## Setting the maximum atomic spin moment of HfNb2VO8 (Cmmm) by variation of strain along [001] under uniaxial stress

The strain along [001] under uniaxial stress giving a maximum atomic spin moment of 1.49 μB ± 0.01 μB for HfNb2VO8 (Cmmm) is sought. Runs are made with PBEsol in Quantum ESPRESSO 7.5. No settings other than -0.8, 0, +0.8 and +1.6 % can be run.

The search begins at 0 %, which gives 1.44 μB. Result too low. A second setting, +1.6 %, is tested to fix the direction. It gives 1.49 μB. The result lies within the tolerance of the target, so the search was ended after two runs.